The density of MgZn3O4 (P3m1) is to be brought to 5.008 g/cm³, within 0.001 g/cm³, by adjusting the biaxial strain in the (0001) plane. All runs use rigid-ion Morse in LAMMPS 22 Jul 2025. Only the settings -2, -1, 0, +1 and +2 % are accessible to the calculations.

The first run, at 0 %, gives 5.031 g/cm³. At this stage the result is too high. It is known that stretching a crystal usually lowers its density. The search therefore moves to +1 %, where the value is 5.008 g/cm³. The value is sufficiently close to the target of 5.008 g/cm³, and the search is complete after two runs.